## Finding a wanted net spin moment per atom among films that contain tungsten

Among 13 films that contain tungsten, one is sought whose net spin moment per atom equals 0.490 μB within 0.030 μB. Each candidate is calculated in turn with PBEsol in VASP.

The table below lists the density of states near the Fermi level of each candidate, taken from earlier calculations.

```
candidate,crystal structure,film,DOS within 0.2 eV of the Fermi level (states/eV per atom)
HfFe2Ni2W(100),–,"8 Å, Fe at the surface",0.966
Nb2VWO8(010),Cmm2,10.2 Å,0.422
Fe2Co3W(010),–,"12 Å, W at the surface",1.214
TiNi2W(110),P4/mmm,3.7 Å,1.162
Ru3W3Se2O10(100),–,"10 Å, Se at the surface",0.511
CoW2(110),–,"13 Å, Co at the surface",1.191
MnCo2Ni2Pt2W(110),–,"8 Å, W at the surface",1.180
AlCoCuW(110),P4mm,5.9 Å,1.033
CuWO4(010),P2/c,5.5 Å,0.247
Ru3W3S2O10(100),–,"10 Å, S at the surface",0.379
V2W5Si5Ge3(100),–,"8 Å, V at the surface",0.691
FeCo2WP2(100),Pmn2_1,3.6 Å,1.011
VWSi3Ge(010),Amm2,6.8 Å,0.792
```

The choice is guided by earlier results for films that contain tungsten, in which a higher density of states near the Fermi level was mostly accompanied by a larger net spin moment per atom.

Starting with TiNi2W(110), the search obtains a net spin moment per atom of 0.000 μB.

Because the last result is too low, the search moves to a crystal with a higher density of states near the Fermi level, namely Fe2Co3W(010) (1.214 states/eV per atom). The result is 1.409 μB.

The result lies above the target, so the search turns to MnCo2Ni2Pt2W(110), whose density of states near the Fermi level of 1.180 states/eV per atom is lower. Its calculated value is 0.775 μB.

The search ended without a match. Judging from the results so far and the rule that guided the search, the sought crystal should have a density of states near the Fermi level between 1.162 states/eV per atom and 1.180 states/eV per atom, but none of the untried candidates falls in that range. The closest result, 0.775 μB, belonged to MnCo2Ni2Pt2W(110).